The aim is to find the biaxial strain in its plane that brings the minimum direct gap of ZrHf2S6 (single layer) to 1.25 eV, to within 0.02 eV. Calculations use rev-vdW-DF2 in CP2K. The structures had been relaxed beforehand with PBEsol. The available settings are -2, -1, 0, +1 and +2 %, and runs are limited to these.

First, at −2 %: 1.03 eV. Because the first run already sat at one end of the range and came out too low, the search can only move to one side. With −1 %, the result is 1.14 eV.

Drawing a straight line through the last two points puts the target near 0.0 %. We run the closest available setting, 0 %, and get 1.25 eV. Since this falls within the tolerance, no further run is needed.

For reference, all runs appear in the following table in order of execution.

| strain (%) | minimum direct gap (eV) |
|---|---|
| −2 | 1.03 |
| −1 | 1.14 |
| 0 | 1.25 |